I go through 11 films that contain nitrogen one by one, calculating the minimum direct gap with PBEsol in Quantum ESPRESSO, until one is within 0.070 eV of 2.192 eV. For each candidate the mean nearest-neighbour distance is already known from earlier calculations, as follows.

| candidate | crystal structure | film | mean nearest-neighbour distance (Å) |
|---|---|---|---|
| SrZnNF(100) | P4/nmm | 3.7 Å | 2.19 |
| AlGa5N6(10-10) | P31m | 4.8 Å | 1.86 |
| AlGaAsN(11-20) | R3m | 5.3 Å | 2.02 |
| GaAlN2(010) | Pmc2_1 | 10.9 Å | 1.87 |
| Al2Ga5In3N10(11-20) | – | 8 Å, Al at the surface | 1.91 |
| ScGaN2(11-20) | R3m | 8.3 Å | 1.95 |
| Al2GaN3(100) | Cmc2_1 | 4.7 Å | 1.83 |
| BaSrNF(11-20) | R3m | 3.8 Å | 2.39 |
| YN(001) | rock salt | 9.7 Å | 2.33 |
| MgGeN2(010) | Pna2_1 | 13.2 Å | 1.89 |
| GaInAsN(11-20) | – | 7 Å, As at the surface | 2.15 |

Among films that contain nitrogen, a larger mean nearest-neighbour distance has mostly gone with a smaller minimum direct gap in earlier results, so I let the mean nearest-neighbour distance guide my choice.

The first crystal I calculate is GaAlN2(010), with a minimum direct gap of 2.388 eV.

Too high, so next a crystal with a larger mean nearest-neighbour distance: Al2Ga5In3N10(11-20), at 1.91 Å. It gives 1.017 eV.

The linear estimate from the last two results is a mean nearest-neighbour distance of roughly 1.88 Å. The closest remaining candidate is MgGeN2(010), at 1.89 Å. Result: 2.237 eV.

This is the crystal I was looking for, and the search ends after three runs.